### Finding a crystal with a given minimum direct gap among crystals of space group R-3

Task: find which of 9 crystals of space group R-3 had a minimum direct gap of 2.1 eV, within 0.2 eV. The minimum direct gap was calculated with PBE in SIESTA, one candidate at a time. Geometry: relaxed with PBEsol prior to the calculations recorded here. Before the runs, the mean atomic mass of all candidates was available, as follows.

```
candidate  mean atomic mass (u)
Al2O3                     20.39
NaNbO3                    32.78
Li2NbBiO6                 41.18
InAg6AuS4                 90.60
HfCdB2O6                  40.85
MnGeO3                    35.11
Li8ZrO6                   16.18
Li2TaNbO6                 38.37
Li6InAuS4                 40.14
```

Previous results for crystals of space group R-3 had shown that the minimum direct gap was mostly smaller where the mean atomic mass was higher. This was used to pick candidates. First candidate: Al2O3. Its minimum direct gap came out as 5.9 eV. Too high, so a crystal with a higher mean atomic mass was taken next: HfCdB2O6 (mean atomic mass 40.85 u). It gave 4.6 eV. Result too high. Moved to a higher mean atomic mass with InAg6AuS4 (90.60 u): 0.8 eV. Result too low. Moved to a lower mean atomic mass with Li2NbBiO6 (41.18 u): 1.7 eV. The search ended without a match. The results so far and the rule guiding the search indicated that the wanted crystal should have a mean atomic mass between 40.85 u and 41.18 u, but none of the untried candidates fell in that range. The closest result was that of Li2NbBiO6, at 1.7 eV.